### Finding a crystal with the right elastic constant C12 among crystals of three elements

Among 17 crystals of three elements, which one has an elastic constant C12 of 44.18 GPa, within 3.00 GPa? We calculate the elastic constant C12 one candidate at a time with LDA in CP2K.

From earlier calculations we already know the volume per atom of each candidate, which is listed here:

| candidate | structure | volume per atom (Å³) |
|---|---|---|
| In6As5P | P3m1 | 27.19 |
| AlNiCu | P3m1 | 11.61 |
| Sb2Te2S | R3m | 28.05 |
| In2TeSe | R3m | 31.08 |
| Sn2TeS | R-3m | 26.58 |
| KScTe2 | R-3m | 30.15 |
| Ga2PN | P-4m2 | 15.13 |
| Al2PN | R3m | 14.59 |
| Al3Bi2As | P3m1 | 27.83 |
| Al2InAs3 | P3m1 | 24.00 |
| ScAlP2 | P3m1 | 22.38 |
| AlInS3 | R32 | 19.08 |
| TiAsCl | P3m1 | 19.50 |
| GaBP2 | R3m | 15.36 |
| ZnSnO2 | P4mm | 16.11 |
| Sn3SeS5 | P3m1 | 21.94 |
| Ga3SbAs2 | I-4m2 | 24.01 |

We lean on earlier results for crystals of three elements here, which show that those with a larger volume per atom mostly have a lower elastic constant C12.

The first calculation is for In2TeSe, and the result is 20.53 GPa.

The value is too low. The next choice is therefore Sn2TeS, which has a smaller volume per atom of 26.58 Å³, and its result is 29.10 GPa.

Drawing a straight line through the last two points, the target should sit near a volume per atom of 18.66 Å³. The closest remaining candidate is AlInS3, at 19.08 Å³, which gives 80.12 GPa.

The linear estimate from the last two results is a volume per atom of about 24.36 Å³. Of those left, Ga3SbAs2 is nearest, with 24.01 Å³, and it comes out at 24.89 GPa.

A straight line through the last two results puts the target at a volume per atom of about 22.29 Å³. Among the candidates left, ScAlP2 comes nearest with 22.38 Å³, and it gives 56.78 GPa.

Following a straight line through the last two results lands at a volume per atom near 23.02 Å³. Al2InAs3, at 24.00 Å³, is the nearest remaining match, and it gives 43.82 GPa.

So the search stops here, since this crystal is the one we were after, found after six runs.